**Tuning the volume per atom of W3Mo (R-3m) by biaxial strain in the (11-20) plane**

Target: a volume per atom of 16.40 Å³ for W3Mo (R-3m), within 0.03 Å³. The setting varied is biaxial strain in the (11-20) plane, and the volume per atom is calculated with PBE using CP2K. Only the following settings can be checked: 0, +1.2, +2.4 and +3.6 %.

Starting at +3.6 % yields 16.62 Å³. At this stage the value is too high. Given that stretching a crystal usually gives it more volume, +2.4 % is the setting to try. It returns 16.41 Å³. That is within tolerance of the target, so the search stops here.